The target is a mean nearest-neighbour distance of 2.45 Å, within 0.04 Å, among 14 crystals of space group I422. We evaluate the candidates singly with PBE in VASP 6.6.1.

Each candidate comes with a known mean atomic mass, listed below.

| candidate | mean atomic mass (u) |
|---|---|
| In4CuPd | 104.87 |
| MnCoSn4 | 98.12 |
| MnAl4Cu | 37.74 |
| Al4CuRu | 45.42 |
| ZnAl4Cu | 39.48 |
| Al4CoNi | 37.59 |
| Al4CoPt | 60.32 |
| LaGa3Te4 | 107.31 |
| AuRhPb4 | 188.11 |
| Sb2Se8I | 91.11 |
| BaSrCu4B4O12 | 32.47 |
| In4CuAg | 105.12 |
| Hf4AlGa | 135.11 |
| Co10B4TeC | 48.26 |

The search draws on earlier results for crystals of space group I422, in which the mean nearest-neighbour distance is mostly larger where the mean atomic mass is higher.

The first candidate is AuRhPb4, and its mean nearest-neighbour distance comes out as 3.01 Å. Since the value lies above the target, we choose a lower mean atomic mass and calculate LaGa3Te4 (107.31 u), which gives 2.95 Å. The result exceeds the target. We therefore pick Al4CuRu, whose mean atomic mass is lower at 45.42 u, and obtain 2.57 Å. Too high. The next candidate, BaSrCu4B4O12, has a lower mean atomic mass (32.47 u) and yields 1.61 Å. A linear estimate from the last two results suggests a mean atomic mass of about 43.80 u. Among those left, ZnAl4Cu is closest with 39.48 u. Its result is 2.58 Å. Too high. The next candidate, Al4CoNi, has a lower mean atomic mass (37.59 u) and yields 2.46 Å. This crystal is the one the search looks for, so it ends here.